The uniaxial stress of ZrHfNb2O8 (P2/m) depends on the strain along [001] under uniaxial stress. We look for the setting that gives −2.272 GPa, within 0.400 GPa. Each run uses PET-OMat-S in UPET. Our data set gives results at -1.6, -0.8, +0.8 and +1.6 % only.

We begin with +1.6 %. This gives 3.901 GPa. Physics points the way here: more stretching needs more tensile stress. With the value too high, we pick +0.8 %. The result is 2.081 GPa. We draw a straight line through the last two results. It hits the target near −1.11 %. We run at −0.8 %, the closest setting, and get −2.024 GPa. The result is within the tolerance, so no further run is needed.